Which of 8 crystals of space group P3m1 that contain nitrogen has a lattice parameter a of 3.15 Å, to within 0.02 Å? The lattice parameter a is calculated for one candidate after another with SOGGA in VASP.

The mean atomic mass is already known for each candidate and is listed below.

```json
[
  {"candidate": "Ti2Ta2CN", "mean atomic mass (u)": 81},
  {"candidate": "Ga2InAsN2", "mean atomic mass (u)": 60},
  {"candidate": "Ta2V2CN", "mean atomic mass (u)": 82},
  {"candidate": "AlGa2AsN2", "mean atomic mass (u)": 45},
  {"candidate": "Al3GaIn2N6", "mean atomic mass (u)": 39},
  {"candidate": "Zr2Ta2CN", "mean atomic mass (u)": 95},
  {"candidate": "Ta2Nb2CN", "mean atomic mass (u)": 96},
  {"candidate": "Ga2SbAsN2", "mean atomic mass (u)": 61}
]
```

Guiding the choice is a rule from earlier results for crystals of space group P3m1 that contain nitrogen: as mean atomic mass rises, lattice parameter a mostly falls.

Starting with AlGa2AsN2, the calculation gives 3.32 Å. Since the result is above the target, Ga2InAsN2 is chosen next for its higher mean atomic mass of 60 u. Its result is 3.53 Å. Against the rule of thumb, Ga2InAsN2 lands further from the target, which shows that mean atomic mass alone does not decide. The search continues. Since the result is too high, Zr2Ta2CN is chosen next for its higher mean atomic mass of 95 u, and it gives 3.15 Å. That matches 3.15 Å closely enough, so the search stops after three runs.